Calculations with PBEsol, carried out in Quantum ESPRESSO, are used to find the thickness of a film with (11-20) faces that brings the density of states near the Fermi level of LaCu2 (P6/mmm) to 0.911 states/eV per atom, within 0.009 states/eV per atom. Of all possible settings, only 4.3, 6.4, 8.5 and 10.7 Å are covered by calculations.

Starting at 8.5 Å yields 0.852 states/eV per atom. Too low, and with only one point the trend is unknown. A run at 4.3 Å gives 1.013 states/eV per atom.

The runs at 4.3 Å and 8.5 Å enclose the target. The next one, at 6.4 Å, returns 0.913 states/eV per atom. With that, the result lies within the tolerance, and the search stops after three runs.